Which of 12 crystals that contain lanthanum has a volume per atom of 12.61 Å³, within 0.70 Å³? The search answers this by calculating one candidate at a time with CHGNet 0.3.0 in the chgnet package.

The table below lists the known mean atomic mass of each candidate.

```
candidate    structure  mean atomic mass (u)
LaY3O6              R3                    50
LaScCuO4          I4mm                    44
Cs2LiLaCl6       Fm-3m                    62
LaAg         CsCl type                   123
La2ZnNiO6          R-3                    50
La2CuO4         I4/mmm                    58
K2La2Sn3O10     I4/mmm                    51
La2NiO4         I4/mmm                    57
La2AlFeO6          R-3                    46
LaTiNO2           Imma                    47
La2TiBiO6           R3                    63
La2MnAlO6       P4/mmm                    46
```

Among crystals that contain lanthanum, a higher mean atomic mass mostly goes with a larger volume per atom. The search uses this to pick candidates.

The first candidate is La2NiO4. Its volume per atom comes out as 14.51 Å³.

The target is lower than this. A lower mean atomic mass is needed. K2La2Sn3O10, with 51 u, yields 15.18 Å³.

The result for K2La2Sn3O10 moved away from the target, against the rule of thumb. So the mean atomic mass is not all that counts. The search goes on. As the value lies above the target, LaScCuO4 is selected, having a lower mean atomic mass of 44 u. It gives 12.40 Å³.

The target of 12.61 Å³ is reached within the tolerance. This crystal is the answer, found after three runs.